Finding a target minimum direct gap among crystals that contain aluminium

We search 13 crystals that contain aluminium for a minimum direct gap of 3.2 eV, within 0.2 eV, running PBE0 in VASP on a single candidate at each step. A relaxation with PBE precedes these calculations and supplies the crystal structures.

Below, each candidate appears with its known mean atomic mass.

| candidate | mean atomic mass (u) |
|---|---|
| Al5AgS8 (F-43m) | 36 |
| YAl2InN4 (Pmm2) | 39 |
| AlSb (zinc blende) | 74 |
| Al5BiSb4 (R3m) | 83 |
| Sc2AlGaO6 (Cm) | 28 |
| Al2GaBN4 (Pm) | 24 |
| AlIn4SbP4 (Cm) | 73 |
| Al5CuS8 (F-43m) | 32 |
| YAl5N6 (R32) | 26 |
| Al2GaP2N (P3m1) | 33 |
| LaScAl2O6 (P4/mmm) | 33 |
| YAlN2 (P3m1) | 36 |
| InAlN2 (R3m) | 42 |

The choice follows a trend in earlier results for crystals that contain aluminium: where the mean atomic mass is higher, the minimum direct gap is mostly smaller.

We start with LaScAl2O6, which gives 4.8 eV.

This is too high, so the next candidate has a higher mean atomic mass: InAlN2, at 42 u. It gives 2.2 eV.

A straight line through the last two results puts the target at a mean atomic mass of about 39 u. Of the remaining candidates, YAl2InN4 comes nearest (39 u) and gives 2.2 eV.

The result lies below the target. We move to a lower mean atomic mass and take Al5AgS8 (36 u), which yields 3.1 eV.

This crystal matches the target of 3.2 eV, so no further candidate is needed.